Among 11 crystals of space group Pm-3m, the workflow seeks one with a transverse speed of sound within 0.1 km/s of 3.1 km/s, calculating the transverse speed of sound with PET-OMAD-S in UPET for one candidate at a time. Earlier calculations give the mean nearest-neighbour distance of each candidate:

| candidate | mean nearest-neighbour distance (Å) |
|---|---|
| NaLi3Br4 | 2.785 |
| Ba4SeS3 | 3.201 |
| Y3TiN4 | 2.356 |
| Rb3KF4 | 2.776 |
| K4H3Cl | 2.957 |
| Lu3TiN4 | 2.276 |
| Si4Ge3Sn | 2.646 |
| HfNb3C4 | 2.243 |
| La4SbP3 | 3.065 |
| Y3SnC | 2.616 |
| BaSr3O4 | 2.619 |

For crystals of space group Pm-3m, the transverse speed of sound is mostly lower where the mean nearest-neighbour distance is larger, according to earlier results. The next candidate is chosen on this basis. Run 1: Rb3KF4, giving 2.0 km/s. Too low. A candidate with a smaller mean nearest-neighbour distance is next, Y3TiN4 (2.356 Å), which gives 4.9 km/s. Linear estimate: mean nearest-neighbour distance of about 2.617 Å. Nearest remaining candidate: Y3SnC (2.616 Å), giving 3.4 km/s. The last two results give a linear estimate of about 2.668 Å for the mean nearest-neighbour distance, so Si4Ge3Sn, at 2.646 Å, is next. It gives 2.6 km/s. Since the value is too low, the next candidate is BaSr3O4, whose mean nearest-neighbour distance is smaller (2.619 Å). Result: 3.1 km/s. This crystal is the match, found after five runs.